For GaInSbAs (R3m), the biaxial strain in the (0001) plane giving a volume per atom of 30.716 Å³, within 0.080 Å³, was sought. The runs used MACE-MPA-0 in MACE. Runs were available for 0, +1.2, +2.4 and +3.6 %, and only for these.

The first run, at 0 %, gave 30.181 Å³. The result up to this point was too low, and stretching a crystal usually gives it more volume. The search accordingly moved to +1.2 %, where the value was 30.691 Å³. With this the target of 30.716 Å³ was met within the tolerance, and the search stopped.